The aim is the biaxial strain in the (0001) plane at which CrFeO3 (R-3) has a maximum zone-centre phonon frequency without LO shift of 675.38 cm⁻¹, to within 2.00 cm⁻¹. Calculations use r2SCAN in the unnamed plane-wave code. The choice is limited to -2, -1, 0, +1 and +2 %, since calculations are possible at these settings and at no others.

The first run, at 0 %, gives 656.61 cm⁻¹. The value is too low. One run gives no direction, so the next run is at +1 %, giving 646.50 cm⁻¹. The last two runs, joined by a straight line, point to about -1.9 %. At -2 %, the nearest available setting, the result is 676.49 cm⁻¹. This is within the tolerance. The search is complete after three runs.